The aim is to find which of 9 arsenic-doped crystals has a maximum gap near the Fermi level of 0.737 eV, within 0.020 eV. The maximum gap near the Fermi level is calculated for one candidate at a time with r2SCAN+D3(BJ) in GPAW.

Earlier calculations provide the distance to the site's neighbours of each candidate, as listed below.

```
candidate    crystal structure                      defect  mean distance to neighbours (Å)
MoSe2                      R3m  As-doped, cell of 36 atoms                           2.5329
WTeSe                   P6_3mc  As-doped, cell of 24 atoms                           2.5180
Sn2SeS3                   P3m1  As-doped, cell of 24 atoms                           2.7056
Ga3InTe2Se2               P3m1  As-doped, cell of 32 atoms                           2.4587
Ga4Se3S                     Pm  As-doped, cell of 32 atoms                           2.3978
GaInTeSe                   R3m  As-doped, cell of 28 atoms                           2.4301
W2Te2SeS                  P3m1  As-doped, cell of 24 atoms                           2.5467
HfSe2                CdI2 type  As-doped, cell of 27 atoms                           2.6408
W2SeS3                      Cm  As-doped, cell of 36 atoms                           2.5263
```

For arsenic-doped crystals, earlier results show that a larger distance to the site's neighbours mostly goes with a smaller maximum gap near the Fermi level, and the choice of candidates followed this trend.

We start with As-doped W2Te2SeS, which gives a maximum gap near the Fermi level of 0.322 eV. The result is below the target, so we choose a crystal with a smaller distance to the site's neighbours, namely As-doped Ga4Se3S (2.3978 Å). It gives 1.198 eV. A straight line through the last two results puts the target at a distance to the site's neighbours of about 2.4762 Å. Of the remaining candidates, As-doped Ga3InTe2Se2 comes nearest (2.4587 Å), and it gives 0.601 eV. A linear estimate from the last two results points to a distance to the site's neighbours of about 2.4448 Å. The closest remaining candidate is As-doped GaInTeSe, with 2.4301 Å, which gives 0.749 eV. This crystal is therefore the one the search was looking for.